**Screening crystals of space group I-42m for a given formation energy**

Target: formation energy = -2.96 eV/atom ± 0.10 eV/atom. Candidates: 13 crystals of space group I-42m. Method: r2SCAN+rVV10 in the unnamed code, one candidate per run. Known volume per atom of the candidates (earlier calculations):

```json
[
  {"candidate": "MgBe3O4", "volume per atom (Å³)": 7.89},
  {"candidate": "SrSn2PbO6", "volume per atom (Å³)": 13.24},
  {"candidate": "Ag2WSe4", "volume per atom (Å³)": 26.60},
  {"candidate": "SrLaNb2O6", "volume per atom (Å³)": 13.05},
  {"candidate": "Ca2AlAgTe4", "volume per atom (Å³)": 36.62},
  {"candidate": "Mg2AlAgS4", "volume per atom (Å³)": 21.74},
  {"candidate": "CaBe3O4", "volume per atom (Å³)": 8.60},
  {"candidate": "KZr2BiO6", "volume per atom (Å³)": 13.63},
  {"candidate": "SrCaSn2O6", "volume per atom (Å³)": 12.77},
  {"candidate": "KGe2BiO6", "volume per atom (Å³)": 10.81},
  {"candidate": "In4SbAsP2", "volume per atom (Å³)": 28.25},
  {"candidate": "Be3HgO4", "volume per atom (Å³)": 8.91},
  {"candidate": "AlNi2AgTe4", "volume per atom (Å³)": 26.06}
]
```

Among crystals of space group I-42m, a larger volume per atom has in earlier results mostly gone with a higher formation energy. The choice of candidates follows this rule.

The first candidate is SrCaSn2O6, with a formation energy of -2.54 eV/atom. The value is above the target, which calls for a smaller volume per atom. Be3HgO4, at 8.91 Å³, gives -2.08 eV/atom. The result for Be3HgO4 moved away from the target, contrary to the rule of thumb, so the volume per atom does not determine the outcome alone. The search continues. Since the value lies above the target, MgBe3O4 is chosen for its smaller volume per atom of 7.89 Å³. It yields -2.89 eV/atom. With this result the crystal matches the target of -2.96 eV/atom within the tolerance, and the search stops.